### On the strain along [100] under uniaxial stress required for a given transverse strain of GaAlAs2 (Cm)

Calculations with PBEsol, performed in VASP 6.6.1, are used to determine the strain along [100] under uniaxial stress at which GaAlAs2 (Cm) attains a transverse strain of -0.230 %, to within 0.030 %. The set of settings at which calculations were possible is limited to -1.5, -0.75, +0.75 and +1.5 %.

A first run is made at +0.75 %, giving -0.152 %. At this stage the result is too high. It is known that a crystal that is stretched in one direction usually shrinks across it, and the search therefore moves to +1.5 %. This setting gives -0.298 %. No setting satisfies the requirement. The target, -0.230 %, falls between the results obtained with the neighbouring settings +0.75 % and +1.5 %, and neither is within the tolerance. Setting +1.5 % comes nearest, with -0.298 %. Interpolating linearly between the two gives approximately +1.15 %.